# A search over the thickness of a film with (100) faces for the electron affinity of SnO2 (P4_2/mnm)

The aim of this search is to find the thickness of a film with (100) faces at which the electron affinity of SnO2 (P4_2/mnm) reaches 6.48 eV, within 0.02 eV. The question is answered with PBEsol calculations in GPAW. For this question, the available settings are 4.8, 7.2, 9.5 and 11.9 Å. Runs at any setting in between cannot be made.

Starting at 11.9 Å, the calculation returns 6.58 eV. The search began at one of the two extreme settings, and the value obtained there was too high. This leaves only the settings on a single side as options, and 9.5 Å was run next. It gave 6.48 eV. This result lies close enough to the target, so no further runs are needed.